### LaTaO4 (Cmc2_1): the biaxial strain in the (001) plane required for a given density

For LaTaO4 (Cmc2_1), the biaxial strain in the (001) plane was sought at which the density equals 7.918 g/cm³, within 0.020 g/cm³. The answer was obtained from PET-MAD-S 1.6 calculations in UPET. Runs can only be carried out at the following settings: -1.5, 0, +1.5 and +3 %.

A first run was made at 0 % and gave 7.796 g/cm³. So far the value is too low. The next setting, −1.5 %, was picked on the side indicated by the fact that stretching a crystal usually lowers its density, and it gave 7.905 g/cm³. With this result the target of 7.918 g/cm³ is reached within the tolerance, and the search was ended after two runs.